Here's the question. We have 9 films that contain phosphorus. Which one has an electron affinity of 4.2 eV, within 0.1 eV? We calculate the electron affinity with MS2 in GPAW, one candidate at a time. Structures first, then these numbers. The structures were relaxed with PBE. First, the band gap of each candidate. These come from earlier calculations.

```
candidate,crystal structure,film,band gap (eV)
AlGa2P3(010),Imm2,11.7 Å,1.449
AlP(110),zinc blende,7.8 Å,1.831
Ga4As3P(010),Cm,8.0 Å,1.275
AlGaInP3(010),Cm,6.0 Å,0.852
Al4GaAs2P3(100),Imm2,7.9 Å,1.651
AlB2P3(11-20),P3m1,8.5 Å,0.796
Ga2SbP(110),Pmn2_1,10.7 Å,1.075
Al2GaAs2P(010),Cm,10.0 Å,1.158
Na3PSe4(100),P-42_1c,11.1 Å,2.022
```

Earlier results for films that contain phosphorus show a pattern. Those with a larger band gap mostly have a smaller electron affinity. We use that to pick the next candidate.

1. First candidate: AlGa2P3(010). Result: 4.4 eV.
2. That's above the target. We go for a larger band gap: Al4GaAs2P3(100), with 1.651 eV. Result: 4.2 eV.

So the answer is Al4GaAs2P3(100), with 4.2 eV. We needed two runs to get there.